Finding the biaxial strain in the (0001) plane that gives Si3Ge3N8 (R-3m) its target volume per atom

At which biaxial strain in the (0001) plane does the volume per atom of Si3Ge3N8 (R-3m) hit 9.294 Å³, within 0.010 Å³? We find out by running PBE+D3(BJ) calculations in VASP. For this study, runs are limited to 0, +0.5, +1 and +1.5 %, with nothing in between.

Our first run is at 0 %. It comes out at 9.210 Å³. So far the result is too low. We know that stretching a crystal usually gives it more volume, so that points to +1 % as the next setting. It gives 9.369 Å³. The straight line through the two most recent runs hits the target around +0.53 %. At +0.5 %, the nearest available setting, we get 9.289 Å³. That result is within the tolerance, which wraps up the search after three runs.